This experiment searches 10 crystals of three elements for a Debye temperature of 179 K, allowing 10 K either way. Each candidate is calculated separately with PBE, using CP2K 2026.2.

The volume per atom of each candidate is known from earlier calculations and is listed in the table below.

| candidate | structure | volume per atom (Å³) |
|---|---|---|
| Al2InBi3 | P3m1 | 35.56 |
| LiZnAs | half-Heusler | 17.80 |
| VWSi2 | Pmmm | 13.75 |
| TiNiSb | half-Heusler | 17.74 |
| Si2Ge3Sn | P3m1 | 24.71 |
| Co2NCl | P-4m2 | 12.92 |
| TiSiO4 | Pmc2_1 | 19.14 |
| BaSiO3 | Amm2 | 13.93 |
| LiAlAg2 | Heusler | 15.98 |
| SrIn2Si2 | I4/mmm | 25.20 |

Among crystals of three elements, a larger volume per atom has mostly gone together with a lower Debye temperature in earlier results. The search uses this as a guide.

1. We start with TiSiO4. Its Debye temperature comes out as 428 K.
2. Because the last result exceeds the target, Al2InBi3 is taken next for its larger volume per atom of 35.56 Å³. Its result is 174 K.

With this the search is complete. This crystal meets the target of 179 K within the tolerance.